Searching among crystals of space group R-3m for a prescribed Young's modulus

Calculations with rev-vdW-DF2 in CP2K 2026.2 are performed on one candidate at a time to find which of 8 crystals of space group R-3m has a Young's modulus of 24 GPa, within 3 GPa. The volume per atom of each candidate, known from earlier calculations, is listed in the following table.

```
candidate,volume per atom (Å³)
Hf3TiTe8,30.9
Ti2Si,17.3
CdI2,37.3
SrZrN2,14.7
CdBr2,29.7
Sc2Te2Se,27.6
MgAl,20.0
Ge2SeS,21.8
```

Among crystals of space group R-3m, a larger volume per atom has been found in earlier results to go mostly with a lower Young's modulus, and the selection was guided accordingly. The search is begun with Hf3TiTe8, giving 37 GPa. This result is too high, so a crystal with a larger volume per atom is taken next: CdI2, with a volume per atom of 37.3 Å³. It gives 22 GPa. The target of 24 GPa is reached within the tolerance, and the search was completed after two runs with this crystal.